### Candidates with a given formation energy from crystals that contain tantalum

Using PBE in VASP 6.6.1, the formation energy is calculated candidate by candidate until one of the 16 crystals that contain tantalum comes within 0.100 eV/atom of 0.469 eV/atom.

The mean atomic mass is already known for every candidate and is listed below.

```
candidate            mean atomic mass (u)
ScTaN2F2 (P-4m2)                    48.65
Ta3NbAs4O20 (Pm)                    44.84
TaCo6Ge6 (P6/mmm)                   74.64
Ta5NbN6 (Cm)                        90.14
Ta3Fe2Ge (Fd-3m)                   121.19
TaVO5 (P4/nmm)                      44.56
TaNb2WGe4 (R3m)                    105.14
Ta2WMo3C6 (Cm)                      75.47
ScTaGe3Pb (C2)                     108.50
Ba2ScTaO6 (Pmm2)                    59.66
Ta3Co5C2 (P4/mbm)                   86.15
Hf2Ta (cubic Laves)                179.31
RbTaCuN2 (P-4m2)                    71.60
TaNb3Ge2Se2 (C2)                    95.36
Ta2Mo2CN3 (P3m1)                    75.98
Ta6FeNi (Pm-3)                     150.03
```

Earlier results for crystals that contain tantalum show that those with a higher mean atomic mass mostly have a higher formation energy. This guides the choice of candidates.

A first calculation for ScTaN2F2 yields a formation energy of −2.135 eV/atom. Too low. The search turns to Ta6FeNi, whose mean atomic mass of 150.03 u is higher, and finds −0.063 eV/atom. Drawing a straight line through the last two points, the target lies near a mean atomic mass of 176.06 u. The closest candidate left is Hf2Ta, at 179.31 u, with a result of 0.539 eV/atom. With this result, the search has found its crystal.